This search varies the share of Zn replaced by Mg for ZnO (zinc blende). The target density is 3.5 g/cm³, within 0.1 g/cm³. Each run is a calculation with PBEsol in the unnamed plane-wave code. The choice of setting is limited to 0, 25, 50, 75 and 100 %.

The search starts at 100 %. The result is 2.8 g/cm³.

The first run used a setting at one end of the range. Its value was too low. Only settings on one side remain. The next run uses 75 %. It gives 3.5 g/cm³.

The run at 75 % gives 3.5 g/cm³. This meets the target of 3.5 g/cm³. Total: two runs.